# A target minimum direct gap among crystals of three elements

Candidates: 13 crystals of three elements. Target minimum direct gap: 1.93 eV, within 0.20 eV. Method: TASK in GPAW, one candidate at a time. Structure relaxation used a different method: HSE06.

For every candidate, the mean atomic mass is already known:

```json
[
  {"candidate": "GaAuS2 (I-42d)", "mean atomic mass (u)": 82.7},
  {"candidate": "AlAuSe2 (I-42d)", "mean atomic mass (u)": 95.5},
  {"candidate": "BaSnO3 (cubic perovskite)", "mean atomic mass (u)": 60.8},
  {"candidate": "Ge2Bi2Te5 (Cm)", "mean atomic mass (u)": 133.5},
  {"candidate": "GaCuS2 (I-42d)", "mean atomic mass (u)": 49.3},
  {"candidate": "Ba2SnO4 (I4/mmm)", "mean atomic mass (u)": 65.3},
  {"candidate": "ScInS2 (R3m)", "mean atomic mass (u)": 56.0},
  {"candidate": "CaZrO3 (I4/mcm)", "mean atomic mass (u)": 35.9},
  {"candidate": "AlCuTe2 (I-42d)", "mean atomic mass (u)": 86.4},
  {"candidate": "Ba3Se2S (Immm)", "mean atomic mass (u)": 100.3},
  {"candidate": "Mg2GeO4 (I-42d)", "mean atomic mass (u)": 26.5},
  {"candidate": "Ca2HfO4 (I4/mmm)", "mean atomic mass (u)": 46.1},
  {"candidate": "CuScO2 (R-3m)", "mean atomic mass (u)": 35.1}
]
```

Earlier results cover crystals of three elements. In these, the minimum direct gap is mostly smaller where the mean atomic mass is higher. The search uses this as a guide. The search starts with CuScO2. The result is 2.95 eV. The value lies above the target. A candidate with a higher mean atomic mass is needed. GaCuS2, at 49.3 u, gives 1.82 eV. This crystal fits the requirement. No further candidates are needed.